To determine at which strain along [1-100] under uniaxial stress the maximum zone-centre phonon frequency without LO shift of GaN (wurtzite) comes to 679.7 cm⁻¹ (within 0.6 cm⁻¹), we performed a series of PBEsol calculations with VASP. Runs can be carried out only at -2, -1, 0, +1 and +2 %, with no intermediate settings.

At 0 %, the initial run returns 677.1 cm⁻¹.
Being too low, this value called for a second run to establish the direction, and at -1 % we find 680.0 cm⁻¹.
With this result inside the tolerance, the search stops, having taken two runs in total.